# Screening films with (100) faces for a given work function

The aim is to find, among 12 films with (100) faces, one with a work function of 5.90 eV, to within 0.04 eV. Candidates are calculated one after another with WC, using SIESTA 5.4.2.

From previous calculations, the mean nearest-neighbour distances of the candidates are:

| candidate | crystal structure | film | mean nearest-neighbour distance (Å) |
|---|---|---|---|
| Al2CoNi(100) | P2_1 | 13.7 Å | 2.38 |
| WO2(100) | rutile | 7.5 Å | 1.94 |
| In5Bi3P2(100) | – | 12 Å, P at the surface | 2.83 |
| TiSi(100) | Cmmm | 5.5 Å | 2.64 |
| Cu3Sn(100) | Pmmn | 4.3 Å | 2.57 |
| Co2SiGe(100) | P2_1 | 8.9 Å | 2.32 |
| KNi2Se2(100) | I4/mmm | 5.8 Å | 2.48 |
| NbW(100) | Cmmm | 11.2 Å | 2.71 |
| Nb5Re2Mo3(100) | – | 8 Å, Re at the surface | 2.65 |
| CaBe2Ge2(100) | P4/nmm | 5.9 Å | 2.47 |
| NbSiAs(100) | – | 10 Å, As at the surface | 2.58 |
| MgPb(100) | – | 11 Å, Mg at the surface | 3.16 |

In previous results for films with (100) faces, the work function is mostly smaller when the mean nearest-neighbour distance is larger. That trend guides which candidate to try.

1. The first candidate is NbW(100), with a work function of 3.29 eV.
2. Too low, so a smaller mean nearest-neighbour distance is wanted next. WO2(100), with 1.94 Å, gives 5.87 eV.

So this crystal meets the target 5.90 eV, and no further candidates need to be checked.